# Adjusting the strain along [0001] under uniaxial stress to obtain a chosen volume per atom for ScAlGaInO6 (R3)

The aim of this part is to find the strain along [0001] under uniaxial stress at which the volume per atom of ScAlGaInO6 (R3) reaches 10.329 Å³, to within 0.008 Å³, using LDA calculations in the unnamed code. Only the settings -1.5, -0.75, 0, +0.75 and +1.5 % were available for the runs.

At +1.5 %, the first calculation gives 10.345 Å³. It is known that stretching a crystal usually gives it more volume. As the current value was too high, this pointed towards 0 %, and that run returned 10.265 Å³.

The target lies between the results at 0 % and +1.5 %, so the next run was made at +0.75 %, between the two, and it gives 10.306 Å³. Neither +0.75 % nor +1.5 % meets the tolerance, although the target of 10.329 Å³ lies between their results and the two settings are neighbours. The closest result is 10.345 Å³, from +1.5 %. Drawing a straight line between both results gives about +1.19 % for the target.